## Selecting from crystals of space group Cm that contain sulfur by band gap

Which of 15 crystals of space group Cm that contain sulfur has a band gap of 1.304 eV, within 0.100 eV? We calculate the band gap with r2SCAN in GPAW, one candidate at a time.

The following table gives, for every candidate, the formation energy known from earlier calculations.

```json
[
  {"candidate": "Cs2Y2Hg2Se3S3", "formation energy (eV/atom)": -1.505},
  {"candidate": "Pb2SeS", "formation energy (eV/atom)": -0.622},
  {"candidate": "Cd3HgSe2S2", "formation energy (eV/atom)": -0.655},
  {"candidate": "MgZnCd2S4", "formation energy (eV/atom)": -1.059},
  {"candidate": "Sn4TeSe2S5", "formation energy (eV/atom)": -0.429},
  {"candidate": "GaCuHg2Se3S", "formation energy (eV/atom)": -0.428},
  {"candidate": "Cu2HgPbSeS3", "formation energy (eV/atom)": -0.309},
  {"candidate": "Mg4TeSeS2", "formation energy (eV/atom)": -1.432},
  {"candidate": "GeBi2Te2S2", "formation energy (eV/atom)": -0.160},
  {"candidate": "Ge2As2Te4S", "formation energy (eV/atom)": 0.008},
  {"candidate": "Mg2ZnCdSeS3", "formation energy (eV/atom)": -1.235},
  {"candidate": "Zn2Cd3HgS6", "formation energy (eV/atom)": -0.765},
  {"candidate": "Ag2SbPS6", "formation energy (eV/atom)": -0.174},
  {"candidate": "Pb6Te3SeS2", "formation energy (eV/atom)": -0.565},
  {"candidate": "Mg2ZnCdS4", "formation energy (eV/atom)": -1.283}
]
```

The choice of the next candidate follows a trend seen in earlier results for crystals of space group Cm that contain sulfur: a higher formation energy mostly comes with a smaller band gap.

A first calculation, for Ag2SbPS6, returns 1.082 eV.

This result is too low, so we turn to a crystal with a lower formation energy: Cu2HgPbSeS3, whose formation energy is −0.309 eV/atom. It gives 0.000 eV.

Here Cu2HgPbSeS3 departs from the expected trend and moves away from the target, so more than the formation energy matters. The search continues. We are below the target and move to MgZnCd2S4, whose formation energy of −1.059 eV/atom is lower. This gives 2.142 eV.

A straight line through the last two results puts the target at a formation energy of about −0.766 eV/atom. Among the remaining candidates, Zn2Cd3HgS6 comes nearest (−0.765 eV/atom), and it gives 1.371 eV.

This crystal matches the target 1.304 eV and ends the search after four runs.